At what pressure does the band gap of ZrHfO4 (Cmmm) reach 3.604 eV, within 0.009 eV? To be settled by PBEsol calculations in GPAW. Only 0, 4, 8 and 12 GPa can be run, and nothing else is available.

The first calculation, at 0 GPa, comes out at 3.428 eV. A value below the target at the end of the range leaves only one direction open. The run with 8 GPa comes next and gives 3.547 eV. From a linear estimate the target lies at about 11.8 GPa. The run at 12 GPa, as near as is available, gives 3.604 eV. This is close enough to 3.604 eV, so the search ends here, after three runs.